Finding the strain along a shortest lattice vector under uniaxial stress that gives V2MoO8 (single layer) the wanted effective hole mass

We want the strain along a shortest lattice vector under uniaxial stress at which V2MoO8 (single layer) has an effective hole mass of 5.73 mₑ, within 0.04 mₑ. The calculations for this are done with PBE in the unnamed plane-wave code. One practical point before we go on: calculations can be done only at -0.5, 0, +0.5 and +1 %.

We start at 0 % and get 6.02 mₑ. This value is above the target. With only one run, we cannot yet tell which direction helps, so we try +1 % next and get 5.39 mₑ. Following a straight line through the last two runs, the target should be at about +0.46 %. So we try +0.5 %, the nearest available setting, and get 5.70 mₑ. That is close enough to the target of 5.73 mₑ, so the search stops here after three runs.

The table below lists every run described above, in the order in which it was made.

```
strain (%)	hole mass (mₑ)
0	6.02
1	5.39
0.5	5.70
```